At which thickness of a film with (001) faces does HfO2 (P2_1/c) reach a band gap of 4.73 eV, within 0.01 eV? We answer that by running r2SCAN calculations in the unnamed plane-wave code. Keep in mind that the choices are 5.3, 7.9, 10.6 and 13.2 Å. We can't do a run at any other setting.

First try: 13.2 Å, which gives 4.27 eV. Too low on the first try, and that was at the end of the range, so there is nothing further in that direction. We go to 10.6 Å, which comes out at 4.71 eV.

Right direction, not enough. Next we try 7.9 Å, further along, and get 4.73 eV. This is close enough to 4.73 eV, within the tolerance, so the search is done after three runs.